Calculations with PBE+D3 in GPAW are used to determine the thickness of a film with (110) faces at which the band gap of MgCdSe2 (I-42d) equals 2.110 eV, within a tolerance of 0.030 eV. The crystal structures had been relaxed with PBEsol before these calculations. Calculations can be carried out only at the following settings: 4.2, 8.5, 12.7 and 17 Å.

At 12.7 Å, the calculation yields 1.949 eV.

Too low so far. To find out which way the value moves, we try 8.5 Å and obtain 2.092 eV.

With this value the target of 2.110 eV is met within the tolerance, and the search is finished.